The target is an in-plane stress of -2.2 GPa (within 0.4 GPa) for Al3P2N (P3m1). Calculations with r2SCAN in VASP 6.6.1 locate the required biaxial strain in the (11-20) plane. The accessible settings are limited to -1.6, -0.8, +0.8 and +1.6 %.

The first run, at -1.6 %, gives -3.8 GPa.

The value so far is too low. Since more stretching needs more tensile stress, the next run uses +0.8 % and gives 1.7 GPa.

Following a straight line through the latest pair of runs points to roughly -0.90 %. The calculation at -0.8 % returns -1.9 GPa.

Since this matches the target of -2.2 GPa within the tolerance, no further runs are needed.

In order of execution, the calculations discussed above are as follows.

| strain (%) | in-plane stress (GPa) |
|---|---|
| -1.6 | -3.8 |
| 0.8 | 1.7 |
| -0.8 | -1.9 |